Among 12 chlorine-doped crystals, we seek one with a change in volume per atom of 5.832 % ± 0.200 %, computing candidates in turn with r2SCAN using VASP 6.6.1. Earlier calculations give the distance to the site's neighbours of each candidate:

```
candidate   crystal structure                      defect  mean distance to neighbours (Å)
Rh3Pb2S2                 R-3m  Cl-doped, cell of 28 atoms                            2.474
Mn2CrO4                  C2/c  Cl-doped, cell of 28 atoms                            2.445
CdSn2Te2Se               P3m1  Cl-doped, cell of 24 atoms                            3.079
Al2O3                    R-3c  Cl-doped, cell of 40 atoms                            2.220
KBr                 CsCl type  Cl-doped, cell of 32 atoms                            3.387
MgZnTe2                 P-4m2  Cl-doped, cell of 32 atoms                            2.827
BaRuO3               P6_3/mmc  Cl-doped, cell of 30 atoms                            2.397
ZrO2                 I4_1/amd  Cl-doped, cell of 30 atoms                            2.539
BaSnO3                 I4/mcm  Cl-doped, cell of 30 atoms                            2.439
ZrSe2                  Pca2_1  Cl-doped, cell of 24 atoms                            2.833
Nb2SnC               P6_3/mmc  Cl-doped, cell of 32 atoms                            2.392
Mg2ZnCdS4                 R3m  Cl-doped, cell of 32 atoms                            2.766
```

Among chlorine-doped crystals, a larger distance to the site's neighbours has mostly gone with a smaller change in volume per atom in earlier results, and this guides the search. The calculation begins with Cl-doped CdSn2Te2Se and yields 0.512 %. Too low. A smaller distance to the site's neighbours is needed, so Cl-doped Al2O3 (distance to the site's neighbours 2.220 Å) is calculated, giving 5.710 %. This crystal fulfils the requirement, and the search is complete after two runs.